## Which biaxial strain in its plane brings GeBiSbTe4 (single layer) to the desired minimum direct gap

At which biaxial strain in its plane does the minimum direct gap of GeBiSbTe4 (single layer) reach 0.66 eV, within 0.01 eV? To answer this I ran calculations with PBE in FLEUR MaX-R8.1. Please keep in mind that the runs are restricted to -2, -1, 0, +1 and +2 %.

A first run at 0 % gave a value of 0.58 eV. Since the value was too low and the direction was not yet known, I made a second run at −1 %, obtaining 0.66 eV. With this result the target is met within the tolerance, after two runs.